# Selecting one of the crystals that contain zinc by its transverse speed of sound

Which of the 12 crystals that contain zinc has a transverse speed of sound within 0.04 km/s of 4.99 km/s? I calculated the candidates in turn with PET-OMat-S, using UPET. The volume per atom of each candidate is known from earlier calculations and is listed below.

| candidate | volume per atom (Å³) |
|---|---|
| ZnGeSb2 (I-42d) | 29.62 |
| Zn4Pb4SeS7 (Cm) | 25.01 |
| Zn4HgS5 (R3m) | 21.43 |
| Mn2ZnCd (P4/mmm) | 15.50 |
| ZnCdTe2 (P3m1) | 32.89 |
| ZnFeB8 (C2/m) | 8.16 |
| ZnAlSbTe (R3m) | 29.90 |
| Zn5Te2S3 (I-4m2) | 23.68 |
| HfZnGa (P-62m) | 17.18 |
| Zn2GeSnAs4 (Ama2) | 25.06 |
| Mg5Zn3SeS7 (P3m1) | 22.44 |
| Zn6Te3SeS2 (P31m) | 25.39 |

Earlier results for crystals that contain zinc show that those with a larger volume per atom mostly have a lower transverse speed of sound, and this is used to guide the choice of candidates. Starting with ZnAlSbTe, the result is 2.32 km/s. Since the result is below the target, I chose a crystal with a smaller volume per atom, namely ZnFeB8 (8.16 Å³), which gave 5.00 km/s. This crystal is therefore the one that was sought.